Task: among 10 crystals that contain gallium, identify one whose effective hole mass is 0.153 mₑ to within 0.010 mₑ. The effective hole mass is obtained with PBEsol+D3(BJ) calculations in SIESTA, one crystal at a time. The geometries used here come from relaxations with PBEsol. The candidates and their band gaps, as found in earlier calculations, are given in the table.

| candidate | structure | band gap (eV) |
|---|---|---|
| Al2GaAs3 | Cc | 1.43 |
| AlGa2InP4 | Pm | 1.24 |
| AlGa2InAs4 | Pm | 0.31 |
| GaAlAs2 | P-4m2 | 1.10 |
| AlGaInAs3 | P1 | 0.71 |
| NaGaTe2 | I-42d | 1.49 |
| Al3Ga2InAs6 | P1 | 1.08 |
| Al2GaInO6 | Cm | 2.10 |
| GaCuTe2 | I-42d | 0.47 |
| Al2GaSb3 | Cc | 1.00 |

In earlier results for crystals that contain gallium, the band gap and effective hole mass mostly rise together, a larger band gap going with a larger effective hole mass. This shapes the choice.

We begin with GaAlAs2, which gives 0.164 mₑ.

Too high, so Al3Ga2InAs6 is tried next, with its smaller band gap of 1.08 eV. Result: 0.156 mₑ.

That is close enough to the target, so this crystal is the answer.